The aim is to find, among 14 films with (11-20) faces, a crystal with a surface energy of 2.5 J/m², to within 0.1 J/m². Each candidate is calculated in turn with PET-OMat-S in UPET.

For each candidate, the mean nearest-neighbour distance is already known from earlier calculations:

| candidate | crystal structure | film | mean nearest-neighbour distance (Å) |
|---|---|---|---|
| Zr2Ti2CN3(11-20) | R3m | 7.8 Å | 2.0844 |
| CdS(11-20) | wurtzite | 10.3 Å | 2.5230 |
| Al6CoNiRu(11-20) | P3m1 | 8.1 Å | 2.4186 |
| SrCuSb(11-20) | P6_3/mmc | 8.9 Å | 2.7676 |
| NaYS2(11-20) | R-3m | 4.0 Å | 2.6154 |
| Zr2AlC(11-20) | P6_3/mmc | 8.2 Å | 2.3199 |
| AlInAsP(11-20) | P3m1 | 10.3 Å | 2.4523 |
| AlP(11-20) | wurtzite | 17.4 Å | 2.3598 |
| BaHfN2(11-20) | R3m | 9.1 Å | 2.1415 |
| V2AlC(11-20) | P6_3/mmc | 4.3 Å | 2.1247 |
| Al3GaSb3As(11-20) | R3m | 6.5 Å | 2.6026 |
| InCuAgPd(11-20) | P3m1 | 6.1 Å | 2.6074 |
| MgPb(11-20) | R-3m | 8.9 Å | 3.1309 |
| SnPb4S5(11-20) | R-3m | 8.4 Å | 2.7249 |

Guide for the choice: in earlier results for films with (11-20) faces, crystals with a larger mean nearest-neighbour distance have mostly had a lower surface energy. I start with SnPb4S5(11-20), which gives 0.2 J/m². Since the value falls short, I move to a smaller mean nearest-neighbour distance and choose Zr2Ti2CN3(11-20) (2.0844 Å). The result is 2.5 J/m². It matches the target of 2.5 J/m², and I stop after two runs.